## Finding the share of Al replaced by Ga that gives LiAlO2 (P4_12_12) a target mean nearest-neighbour distance

We look for the share of Al replaced by Ga at which LiAlO2 (P4_12_12) has a mean nearest-neighbour distance of 1.858 Å, within 0.003 Å, and run PBE calculations in VASP 6.6.1 to find it. A run is possible at 0, 25, 50, 75 and 100 %, and at no setting in between or beyond.

The first run, at 0 %, gives 1.819 Å. The search opens at the extreme setting, and the result falls short of the target. Settings on one side are all that is left, and the next run, at 25 %, yields 1.826 Å. The result approaches the target but stops short, so we push on to 50 % and get 1.834 Å. That step points the right way but falls short, so we go further, to 100 %, which yields 1.883 Å. From a linear estimate through the last two points, the target lies near 74 %. We take 75 %, the nearest setting, and get 1.858 Å. That matches the target of 1.858 Å within the tolerance, and the search ends after five runs.